Selection from crystals that contain lithium by density

The question was which of 12 crystals that contain lithium has a density of 6.613 g/cm³, within 0.100 g/cm³. The density was calculated with PET-OMat-S in UPET 0.3.1, for one candidate at a time.

The following table lists the mean atomic mass of each candidate, as already known:

```
candidate       structure  mean atomic mass (u)
Li2Ag2Sn2SbAs3       Fmm2                 81.36
Li12WMoN8           P-4m2                 21.60
LiCoNiGe            F-43m                 49.30
Li2IBr                R3m                 55.17
Li3Bi            P6_3/mmc                 57.45
LiCu                 R-3m                 35.24
NaLi2S3              Amm2                 22.18
Li2TiAu            P4/mmm                 64.68
Li2WGeO6              R-3                 36.63
Li2Co3NiO8            R3m                 26.95
Li2In5Ag           I4/mmm                 86.98
LiGeBO4               I-4                 22.05
```

The candidates were chosen with the help of earlier results for crystals that contain lithium, in which a higher mean atomic mass mostly goes together with a higher density.

First, Li2IBr was calculated, with a result of 3.117 g/cm³. Too low, so the search moved to a higher mean atomic mass, choosing Li2In5Ag at 86.98 u. It gave 6.546 g/cm³. This crystal is therefore the one that was looked for, and the search was ended there.